At which biaxial strain in the (100) plane does the band gap of PtSnS4 (P2/m) reach 1.277 eV, within 0.030 eV? Calculations with G0W0@PBE in ABINIT answer this. The crystal structures were relaxed beforehand with another method, PBE+D3(BJ). Only the values -2, -1, 0, +1 and +2 % can be sampled in the calculations.

The search begins at 0 %, which gives 1.535 eV. This is too high. One run does not show which way to go, so a second run is made at -2 %. It gives 1.805 eV. A linear estimate from the last two runs puts the target near +1.9 %. The closest setting is +2 %. It gives 1.266 eV. The result is within the tolerance, so the search stops. In total we made three runs.